Candidates among films with (11-20) faces for a chosen surface energy

This entry records a search among 12 films with (11-20) faces for one with a surface energy of 2.2 J/m², within 0.1 J/m². Candidates are calculated one after another with PBEsol, using VASP. The mean nearest-neighbour distance of each candidate, known from earlier calculations, is listed below.

| candidate | crystal structure | film | mean nearest-neighbour distance (Å) |
|---|---|---|---|
| NiTeSe(11-20) | P3m1 | 5.5 Å | 2.36 |
| VCoNiSi3(11-20) | R3m | 3.8 Å | 2.25 |
| MgZnHgS3(11-20) | P3m1 | 7.9 Å | 2.36 |
| MgZnSe2(11-20) | P3m1 | 4.1 Å | 2.41 |
| NaBiS2(11-20) | R-3m | 8.0 Å | 2.62 |
| In2AsP(11-20) | R3m | 6.3 Å | 2.56 |
| Sc2Ni2SnTe(11-20) | R3m | 8.6 Å | 2.52 |
| SnPbSeS(11-20) | R3m | 4.2 Å | 2.67 |
| AlCo2Si2(11-20) | P-3m1 | 5.8 Å | 2.28 |
| NaSbTeSe(11-20) | R3m | 4.2 Å | 2.69 |
| NbVC2(11-20) | P-6m2 | 4.5 Å | 1.87 |
| GaSb(11-20) | wurtzite | 6.5 Å | 2.64 |

Candidates are picked using a trend seen in earlier results for films with (11-20) faces, where a larger mean nearest-neighbour distance mostly goes with a lower surface energy.

Sc2Ni2SnTe(11-20) is tried first and gives 1.5 J/m².

This is too low, so a crystal with a smaller mean nearest-neighbour distance is tried next: NiTeSe(11-20), whose mean nearest-neighbour distance is 2.36 Å. It gives 0.8 J/m².

NiTeSe(11-20) goes against the expected trend, moving the result away from the target. Other factors besides the mean nearest-neighbour distance must matter. As the result is too low, the search moves to a smaller mean nearest-neighbour distance, choosing NbVC2(11-20) (1.87 Å). This gives 3.3 J/m².

Too high, so VCoNiSi3(11-20) is chosen next for its larger mean nearest-neighbour distance of 2.25 Å. Its result is 2.2 J/m².

With this result the crystal sought has been found, and the search ends.